Crystals that contain scandium: screening by Debye temperature

Candidates are 12 crystals that contain scandium. Want Debye temperature at 929 K, within 20 K. MACE-MPA-0 in MACE, one at a time.

Mean atomic mass is already known for every candidate. Listed below.

| candidate | mean atomic mass (u) |
|---|---|
| MgScAu6 (P-3m1) | 156.39 |
| LuScO3 (R3) | 53.58 |
| Sc3InO6 (R-3) | 34.57 |
| YScBi2O6 (R3) | 64.78 |
| ScAlN2 (P4/mmm) | 24.99 |
| Sc2Ga5InN8 (P-42m) | 41.59 |
| ScAlAu (half-Heusler) | 89.64 |
| Sc3BBi (Pm-3m) | 70.93 |
| ScAlO3 (C2/m) | 23.99 |
| BaSc2Si2O8 (P-3c1) | 31.65 |
| ScAlGaInO6 (R3) | 35.25 |
| ScGaO3 (R-3c) | 32.54 |

We pick using a trend seen before in crystals that contain scandium. Those with a higher mean atomic mass mostly have a lower Debye temperature. The trend is not assumed beyond crystals that contain scandium.

First candidate: Sc2Ga5InN8. Debye temperature: 473 K. Too low a result points to a lower mean atomic mass, and ScAlN2, at 24.99 u, is calculated next, yielding 931 K. The crystal we looked for is found. The search ends.